The band gap of crystals that contain calcium: a targeted screening

The band gap of 10 crystals that contain calcium is to be calculated with LDA in VASP, one candidate at a time, until one meets 2.1 eV within 0.1 eV.

The table below gives the formation energy of each candidate, taken from earlier calculations.

\begin{tabular}{lr}
\hline
candidate & formation energy (eV/atom) \\
\hline
CaBe2Ge2 (P4/nmm) & -0.3454 \\
Ca2LiLaTi4O12 (I4/mmm) & -3.4592 \\
CaMgFeH6 (F-43m) & -0.6164 \\
Ca2HN (R-3m) & -1.0750 \\
CaSnO3 (P4mm) & -2.4996 \\
CaCdSb (P-62m) & -0.5875 \\
BaCaZr2O6 (Amm2) & -3.6285 \\
SrCaZrTiO6 (P-42\_1m) & -3.6234 \\
SrCaZr4Sn2O12 (I4/mmm) & -3.1594 \\
Ca2TiMnO6 (P4/mmm) & -3.0634 \\
\hline
\end{tabular}

Among crystals that contain calcium, a higher formation energy has mostly gone with a smaller band gap in earlier results, which helped direct the search.

1. The search starts with Ca2LiLaTi4O12, for which the band gap is 1.9 eV.
2. To raise the result, we choose a crystal with a lower formation energy, BaCaZr2O6 at -3.6285 eV/atom, which gives 3.3 eV.
3. With the result too high, the search moves to SrCaZrTiO6, whose formation energy of -3.6234 eV/atom is higher, and obtains 2.1 eV.

This crystal therefore meets the target of 2.1 eV, which completes the search after three runs.